Goal: the biaxial strain in the (001) plane where Al2O3 (C2/m)'s strain normal to the plane comes to −0.5 %, within 0.1 %. Calculations are done with PBE in VASP. The available settings are -2, -1, +1 and +2 %, and no others.

We begin at −2 % and get 1.1 %. So far the value is too high. Since a crystal that is stretched in a plane usually gets thinner across it, we move to +1 %. The result is −0.5 %. The value lies within the tolerance, so we stop.